# Worked example: finding the strain along [001] under uniaxial stress at which ZrHfO4 (P-4m2) reaches a chosen density

Let us find the strain along [001] under uniaxial stress at which ZrHfO4 (P-4m2) reaches a density of 8.356 g/cm³, to within 0.010 g/cm³. We try settings one at a time, calculating each with VASP 6.6.1 at the PBEsol level. Keep in mind that results can be obtained for 0, +1.2, +2.4 and +3.6 % only, so those are the settings we can check.

As a starting point we take +2.4 %, which gives 8.283 g/cm³. The current value is too low, and stretching a crystal usually lowers its density. Both together point to 0 % as the next setting. Running it gives 8.440 g/cm³. A linear estimate from the last two runs puts the target at roughly +1.3 %. The nearest setting we can use is +1.2 %, which gives 8.361 g/cm³. That is close enough to the target of 8.356 g/cm³, and we can stop.